This section searches 11 crystals that contain calcium for an effective hole mass of 0.366 mₑ within 0.040 mₑ, calculating one candidate after another with PBE in VASP. The atomic positions and cell shapes come from an earlier relaxation with PBEsol.

The table lists the band gap of each candidate as obtained in earlier calculations.

```
candidate    structure  band gap (eV)
BaCaMg4Sb4        P2/m           0.72
BaCaMg4P4         P2/m           1.22
BaCaMg4Bi4        P2/m           0.45
Ca2In2O5          C2/c           1.14
SrCaMg2O8          P-1           3.09
Ca4SbPO           I4mm           1.11
Ca4SbAsO          I4mm           1.07
CaZr2PbO6         Amm2           3.30
Ba2Ca3As2O2     I4/mmm           1.15
SrCaO2            Pnma           3.23
CaZrAl2O6       P4/mmm           1.80
```

Rule from earlier results, limited to crystals that contain calcium: a larger band gap mostly goes with a larger effective hole mass. This rule guides the choice.

1. The first run, on SrCaO2, yields 1.311 mₑ.
2. The result exceeds the target. The next candidate has a smaller band gap: Ca4SbAsO (1.07 eV), giving 0.301 mₑ.
3. A straight line through the last two results puts the target at a band gap of about 1.21 eV. Of the crystals left, BaCaMg4P4 comes nearest, with 1.22 eV, and gives 0.358 mₑ.

This is the crystal sought. The search is complete after three runs.